Using r2SCAN in VASP, we search for the strain along [001] under uniaxial stress that gives Ba2TiSnO6 (P4/mmm) a transverse strain of −0.602 %, within 0.060 %. Calculations were possible only at -2.4, -1.2, +1.2 and +2.4 %.

We start at −2.4 %, which gives 0.631 %.
The value so far is too high. Since a crystal that is stretched in one direction usually shrinks across it, the next setting should lie on the side that corrects this, so we try −1.2 %, which gives 0.308 %.
A straight line through the last two runs reaches the target at about +2.2 %. The nearest available setting is +2.4 %, which gives −0.573 %.
The result at +2.4 %, −0.573 %, is close enough to −0.602 %, and the search ends after three runs.